The question is which biaxial strain in the (001) plane brings the minimum direct gap of SiGe (zinc blende) to 2.352 eV, within 0.010 eV. Calculations with r2SCAN in VASP answer it. The available settings are -2.4, -1.6, -0.8 and 0 %. No others can be run.

The search starts at 0 %. The result is 2.131 eV. The first setting lay at the edge of the range. The resulting value was too low. The search could only continue in one direction. It continued with −1.6 %. The value there is 2.279 eV. Fitting a straight line to the last two points puts the target at about −2.39 %. The run at −2.4 %, the nearest option, gives 2.345 eV. The result lies within the tolerance. No further runs are needed.

The table lists every run described above, in the order made.

| strain (%) | minimum direct gap (eV) |
|---|---|
| 0 | 2.131 |
| −1.6 | 2.279 |
| −2.4 | 2.345 |